We search 9 crystals of space group Cm that contain phosphorus for a Debye temperature of 318.35 K, within 5.00 K, with one PBE calculation in VASP per candidate.

The table lists the mean nearest-neighbour distance of each candidate from previous calculations.

```
candidate   mean nearest-neighbour distance (Å)
Al2InAsP2                                 2.435
Ga3SbAsP                                  2.461
Al3Ga2InP6                                2.393
Ga5InP6                                   2.393
Ga4SbAs2P                                 2.459
Al4GaAsP4                                 2.393
Al4As3P                                   2.434
Al5GaAs4P2                                2.426
In3SbAsP                                  2.655
```

The choice uses the trend found earlier for crystals of space group Cm that contain phosphorus: a larger mean nearest-neighbour distance mostly comes with a lower Debye temperature.

The search begins with In3SbAsP, with a Debye temperature of 231.08 K.

Since the result is too low, we turn to a smaller mean nearest-neighbour distance and take Ga3SbAsP (2.461 Å). It gives 317.71 K.

This result is within tolerance of the target, so this is the crystal sought.